To find the pressure at which ZrCl4 (P2/c) attains a mean nearest-neighbour distance of 2.385 Å, within 0.002 Å, we performed a series of PET-MAD-S 1.6+D3(BJ) calculations with UPET. Since runs are possible only at 0, 2, 4 and 8 GPa, the answer is restricted to these values.

Starting at 8 GPa, we obtain 2.360 Å. It is known that pressure usually brings the atoms closer together. As the current result was too low, this pointed to 2 GPa as the next setting, and the run there gave 2.385 Å. The result is thus within the tolerance, and the search concluded after two runs in total.